# Which of the crystals of three elements has the wanted effective hole mass?

This search goes through 12 crystals of three elements, calculating one effective hole mass at a time with LDA in GPAW, until one comes within 0.050 mₑ of 1.449 mₑ. Before these calculations, the structures had been relaxed with another method, r2SCAN. Earlier calculations give the band gap for every candidate, as shown in the following table.

```
candidate,structure,band gap (eV)
Li3SbS3,R-3,2.075
MgCd4S5,I-4,1.249
TiSi2O6,C2,4.252
GeSnN2,Ima2,0.756
Al3Ga5C6,Pm,0.589
K6ZnTe4,P6_3mc,1.431
Al2TeS2,I4_1md,2.584
Ag2GeS3,Cmc2_1,0.335
Sc2GeS4,Cccm,0.700
AlGa4As5,Cm,0.577
NbBiO4,Cmc2_1,2.131
Hf3Si5C8,P-4,0.430
```

Among crystals of three elements, earlier results suggest that the effective hole mass is mostly larger when the band gap is larger. The search makes use of this trend.

1. The search starts with Li3SbS3, which gives 0.882 mₑ.
2. The value lies below the target. We therefore choose a crystal with a larger band gap, namely Al2TeS2 (2.584 eV), which gives 1.569 mₑ.
3. The linear estimate from the last two results is a band gap of about 2.495 eV. The closest remaining candidate is NbBiO4, with 2.131 eV, and it yields 1.451 mₑ.

The search ends with NbBiO4, whose value of 1.451 mₑ meets the target.